## Finding the pressure that gives AlB3PN3 (Pmm2) a target minimum direct gap

The task is to find the pressure at which AlB3PN3 (Pmm2) has a minimum direct gap of 1.456 eV, within 0.020 eV. Calculations with PBE+D3(BJ) in ABINIT 10.8.3 provide the answer. Only the settings 0, 1.5, 3 and 4.5 GPa are available for runs.

A first calculation at 3 GPa gives 1.293 eV.

This lies too low. To learn which way the value moves, a second run at 4.5 GPa follows, giving 1.157 eV.

From a linear estimate, the target lies at about 1.2 GPa. You run the nearest setting, 1.5 GPa, which gives 1.445 eV.

With this result the search is complete.